# A target minimum direct gap sought across crystals that contain magnesium

This entry documents a search among 13 crystals that contain magnesium for a minimum direct gap of 2.8 eV (tolerance 0.1 eV), evaluating candidates individually with BLYP in SIESTA.

For reference, the formation energies of the candidates, taken from earlier calculations, are as follows.

```
candidate          formation energy (eV/atom)
MgZrN2 (P3m1)                          −1.625
MgTi2O5 (Pmmn)                         −3.132
MgZn5O6 (Cm)                           −1.827
MgZrInIr (F-43m)                       −0.460
MgZn2O3 (P6_3mc)                       −2.080
MgTi2O5 (Cmcm)                         −3.252
LiMgP (P4/nmm)                         −0.774
MgZnIn4O8 (F-43m)                      −1.757
MgSiN2 (R3m)                           −0.989
MgTi2O5 (Cmc2_1)                       −3.229
MgTiN2 (P3m1)                          −1.521
Mg2CdO3 (Immm)                         −2.396
Mg2ZnO3 (Immm)                         −2.587
```

Among crystals that contain magnesium, a higher formation energy has mostly gone with a smaller minimum direct gap in earlier results, and the search uses this as a guide.

For MgZn2O3, the first crystal calculated, the minimum direct gap is 1.5 eV. Too low, so the search moves to a lower formation energy. MgTi2O5 (Cmcm), with −3.252 eV/atom, gives 2.8 eV. The result is close enough to 2.8 eV, so this is the crystal that was looked for. The search took two runs.